**Which of the crystals of space group I-42d has the wanted mean nearest-neighbour distance**

Among 15 crystals of space group I-42d, we look for one with a mean nearest-neighbour distance within 0.040 Å of 1.767 Å. Calculations with PET-OMat-S in UPET are run for one candidate at a time.

Each candidate's mean atomic mass is already available, as the table shows.

| candidate | mean atomic mass (u) |
|---|---|
| BeGeAs2 | 58 |
| MgSiP2 | 29 |
| SiGeN2 | 32 |
| GePbP2 | 85 |
| ZnSnSb2 | 107 |
| AlCuTe2 | 86 |
| CuPN2 | 31 |
| TiSi2N4 | 23 |
| GeSe2 | 77 |
| InAlSb2 | 96 |
| GeSnSb2 | 109 |
| CuPbP2 | 83 |
| CdSnAs2 | 95 |
| MgGeN2 | 31 |
| ZnGeN2 | 42 |

In crystals of space group I-42d, as earlier results show, the mean nearest-neighbour distance is mostly larger where the mean atomic mass is higher. This points to which candidate to take.

1. We begin with ZnSnSb2. Its mean nearest-neighbour distance comes out as 2.729 Å.
2. This is too high, so the next candidate should have a lower mean atomic mass: CuPN2, with 31 u. It gives 1.773 Å.

The search is therefore complete after two runs, and this crystal is the answer.